This section identifies which of 11 crystals of space group I-42m has a formation energy of -0.2463 eV/atom, within 0.0500 eV/atom. The formation energy is calculated for one candidate at a time with r2SCAN+D3(BJ) in the unnamed plane-wave code.

From earlier calculations, the candidates have the following values of volume per atom.

| candidate | volume per atom (Å³) |
|---|---|
| Zn2AlAgSe4 | 23.27 |
| Al2CuAgS4 | 19.39 |
| Sc2CuAgS4 | 21.97 |
| Al4GeSb2Te | 27.72 |
| Ag2HgGeSe4 | 26.12 |
| MgCu2SiS4 | 18.27 |
| Zn2AlCuS4 | 18.67 |
| Zn2InCuS4 | 20.05 |
| KLaHf2O6 | 13.53 |
| Mg2AlAgS4 | 21.62 |
| Cu2PS4 | 18.76 |

For crystals of space group I-42m, previous results show a higher formation energy in most cases where the volume per atom is larger. This relation directs the search.

The initial calculation, for Zn2AlAgSe4, yields -0.7611 eV/atom. The value lies below the target. The search therefore moves to Ag2HgGeSe4, with a larger volume per atom of 26.12 Å³, and obtains -0.2243 eV/atom. This crystal thus meets the target of -0.2463 eV/atom within the tolerance and ends the search after two runs.